Here is how I searched 12 crystals of two elements for a Debye temperature of 244.05 K, within 9.00 K. The runs used MACE-MPA-0 in MACE, one candidate at a time.

Below is what earlier calculations give for the volume per atom of each candidate.

<table>
<tr><th>candidate</th><th>volume per atom (Å³)</th></tr>
<tr><td>CoMo7 (Cmmm)</td><td>15.162</td></tr>
<tr><td>HfN (zinc blende)</td><td>14.284</td></tr>
<tr><td>TaPt3 (Cu3Au type)</td><td>15.862</td></tr>
<tr><td>CaIn3 (Cu3Au type)</td><td>26.455</td></tr>
<tr><td>MgGa3 (Cu3Au type)</td><td>18.692</td></tr>
<tr><td>ZnNi3 (Cu3Au type)</td><td>11.466</td></tr>
<tr><td>CsP2 (cubic Laves)</td><td>24.227</td></tr>
<tr><td>PtRu7 (P-6m2)</td><td>14.068</td></tr>
<tr><td>SrHg (CsCl type)</td><td>32.787</td></tr>
<tr><td>AlAs (NiAs type)</td><td>18.552</td></tr>
<tr><td>CoAg (WC type)</td><td>14.728</td></tr>
<tr><td>TaPd3 (I4/mmm)</td><td>15.536</td></tr>
</table>

Earlier results help here. For crystals of two elements, those with a larger volume per atom mostly show a lower Debye temperature. So the volume per atom guides the search. The first run was for ZnNi3. It gave a Debye temperature of 410.55 K. The result was above the target. So I went to a larger volume per atom and chose MgGa3 (18.692 Å³). That gave 182.63 K. From the last two results, a linear estimate suggests a volume per atom of about 16.745 Å³. So I ran TaPt3, whose volume per atom of 15.862 Å³ is closest. That gave 246.01 K. This one fits, so I stopped here.